Among 8 crystals of space group P-4m2 that contain oxygen, a crystal is sought whose lattice parameter a is 3.356 Å ± 0.010 Å. Candidates are calculated one by one with LDA in Quantum ESPRESSO 7.5.

The following table gives the known mean atomic mass of all candidates.

```
candidate  mean atomic mass (u)
MgZnO2                       30
Zn3CdO4                      47
ZrSiO4                       31
ScTaO4                       48
LaTaO4                       64
TaInO4                       60
YTaO4                        56
TaAlO4                       45
```

In earlier results for crystals of space group P-4m2 that contain oxygen, the lattice parameter a mostly rises with the mean atomic mass: a higher mean atomic mass goes with a larger lattice parameter a. The candidates are chosen accordingly.

1. MgZnO2 is calculated first. Its lattice parameter a is 3.211 Å.
2. The value is below the target, which calls for a higher mean atomic mass. TaAlO4, at 45 u, gives 3.362 Å.

With this result the crystal matches the target of 3.356 Å within the tolerance, and the search stops.